**Which biaxial strain in the (0001) plane sets the density of Si2Ge2C (R3m) to a given value**

Target: density of Si2Ge2C (R3m) equal to 4.156 g/cm³ within 0.007 g/cm³, varying biaxial strain in the (0001) plane. Method MACE-MPA-0, code MACE. The setting can only take the values -3, -2, -1 and 0 %.

At 0 % the result is 4.108 g/cm³. Current result: too low. Stretching a crystal usually lowers its density, so the correction points one way, and −1 % is the next run. It gives 4.159 g/cm³. This meets the target within the tolerance. Total: two runs.